**Screening films with (11-20) faces by ionisation energy**

There are 12 films with (11-20) faces to choose from, and the one wanted has an ionisation energy of 4.845 eV, to within 0.100 eV. Its ionisation energy is found by calculations with HSE06 in VASP, done for one candidate after another. The crystal structures used here had been relaxed beforehand with a different method, PBEsol.

For each candidate, the band gap has been calculated before, and the values are given in the table below.

| candidate | crystal structure | film | band gap (eV) |
|---|---|---|---|
| AlInAsP(11-20) | P3m1 | 8.2 Å | 2.35 |
| Mg3ZnO4(11-20) | R-3m | 6.0 Å | 2.94 |
| AlIn2SbAs2(11-20) | P3m1 | 8.7 Å | 1.63 |
| Cd2SeS(11-20) | P3m1 | 8.4 Å | 2.71 |
| TiSiC2(11-20) | P3m1 | 6.5 Å | 1.67 |
| BaHfN2(11-20) | R3m | 7.3 Å | 1.35 |
| NaLi5P2(11-20) | P3m1 | 6.5 Å | 1.55 |
| ScAlN2(11-20) | – | 8 Å, Al at the surface | 1.74 |
| Al2GaP3(11-20) | P3m1 | 7.7 Å | 2.04 |
| ZnS(11-20) | wurtzite | 7.6 Å | 3.98 |
| KSn2AsBr2(11-20) | P-6m2 | 4.2 Å | 1.80 |
| AlAs(11-20) | wurtzite | 10.0 Å | 2.22 |

Previous results for films with (11-20) faces indicate that the ionisation energy is mostly higher where the band gap is larger. This relation guided the search.

The first candidate is ScAlN2(11-20), and its ionisation energy comes out as 4.238 eV. Since the result is below the target, a crystal with a larger band gap is chosen next. This is AlAs(11-20), whose band gap is 2.22 eV, and it gives 5.916 eV. The last two results give a straight line. The target lies at a band gap of about 1.91 eV. Of the candidates left, KSn2AsBr2(11-20) is closest (1.80 eV). It gives 4.821 eV. After three runs, KSn2AsBr2(11-20) is found to meet the target, with 4.821 eV.